### A target effective hole mass among crystals of space group Amm2

The goal is to find, among 8 crystals of space group Amm2, a crystal whose effective hole mass is 0.30 mₑ to within 0.02 mₑ. The effective hole mass was computed with r2SCAN+rVV10 in VASP 6.6.1, candidate by candidate. Structural relaxation was done separately, with rev-vdW-DF2, before any of these values were calculated.

Here is the minimum direct gap for each candidate, taken from earlier calculations:

```
candidate	minimum direct gap (eV)
TaSn2SbO6	1.45
In2ICl	1.45
SnPbSeS	0.96
In2IBr	1.43
NbSn2SbO6	1.44
Cu2ICl	1.67
KInBrCl	2.34
Ge2SeS	0.96
```

Among crystals of space group Amm2, the earlier data show minimum direct gap and effective hole mass mostly rising together: a larger minimum direct gap usually means a larger effective hole mass. The choice of candidates follows that. The first candidate is TaSn2SbO6, and its effective hole mass comes out at 0.61 mₑ. That's above the target. Next is SnPbSeS, whose minimum direct gap is smaller at 0.96 eV, and it gives 0.17 mₑ. That's too low, so next is a crystal with a larger minimum direct gap: In2IBr, at 1.43 eV. It gives 0.29 mₑ. This crystal fits 0.30 mₑ, which means the search is over after three runs.